Target: an in-plane stress of -7.35 GPa for Zr2Hf2C3N (R-3m), with a tolerance of 1.00 GPa. The setting to vary is the biaxial strain in the (0001) plane, and the calculations use PBEsol in VASP 6.6.1. We can only run the calculations at -2.4, -1.2, +1.2 and +2.4 %.

At +2.4 %, the first result is 12.19 GPa. Because more stretching needs more tensile stress and the current value is too high, the next setting to try is +1.2 %. This yields 6.31 GPa. From the last two runs, a linear estimate points to -1.6 %. Rounding to the nearest available setting, we run at -1.2 % and obtain -6.92 GPa. The result matches the target within the tolerance, so we stop here.